Among 13 crystals that contain zirconium, one is to be found whose mean nearest-neighbour distance equals 2.904 Å within a tolerance of 0.030 Å. The candidates are calculated one after another, with PET-OMAD-S in UPET. Below, each candidate is listed together with its known mean atomic mass.

```
candidate	mean atomic mass (u)
ZrHfCN (Cm)	73.93
BaSrZrHfO6 (F-43m)	59.07
Ba2ZrHfP4 (P4mm)	83.53
Zr6C5 (C2/m)	55.22
Zr3Ti2Pb5O15 (Cm)	65.82
Zr2TaVSi4 (Pmmm)	65.83
ZrTe (WC type)	109.41
Zr2Ag (Cmmm)	96.77
ZrC (zinc blende)	51.62
Zr2HfAlN (Cmcm)	80.39
Zr3Hf5C2N6 (Pm)	79.64
Zr2Ti3N5 (C2/m)	39.61
ZrHfN2 (I4_1/amd)	74.43
```

The selection is guided by earlier results for crystals that contain zirconium, in which a higher mean atomic mass mostly accompanies a larger mean nearest-neighbour distance.

1. The search is begun with ZrHfN2, for which 2.238 Å is obtained.
2. Since the result falls short of the target, the next candidate should have a higher mean atomic mass. ZrTe is chosen (109.41 u), and 2.896 Å is obtained.

This crystal meets the target within the tolerance, and no further candidates are examined after two runs.